At which pressure does the lattice parameter b of AlW2N3 (Immm) reach 4.1498 Å, within 0.0020 Å? PBE calculations in CP2K answer this. Runs are possible at 0, 4, 8, 12 and 16 GPa, and at no other setting.

A first run at 0 GPa returns 4.1618 Å. The current result is too high. We use the fact that pressure usually shortens the lattice parameters and choose 4 GPa as the next setting. This run gives 4.1493 Å. That is close enough to the target 4.1498 Å, and the search ends. It takes two runs in total. Between the runs, an interpolation places the exact value of 4.1498 Å near 3.84 GPa.